The question addressed here is at which strain along [001] under uniaxial stress the volume per atom of GaIn5N6 (Cm) reaches 14.244 Å³, within 0.008 Å³, and it is answered by LDA calculations in Quantum ESPRESSO. Calculations are available only at -1.6, -0.8, 0, +0.8 and +1.6 %, so the answer can be given only in terms of these settings.

At 0 %, the initial run produces 14.279 Å³. The present value is too high. Given that stretching a crystal usually gives it more volume, the appropriate step is towards −1.6 %, and the run at that setting returned 14.204 Å³. From a straight line through the last two results, the target should be reached at about −0.75 %, and the run at the nearest available setting, −0.8 %, yields 14.241 Å³. With this value inside the tolerance, the search is complete, having taken three runs in total.

The table below summarises these runs, each listed in its place in the sequence of the work.

```
strain (%)  volume per atom (Å³)
0                         14.279
−1.6                      14.204
−0.8                      14.241
```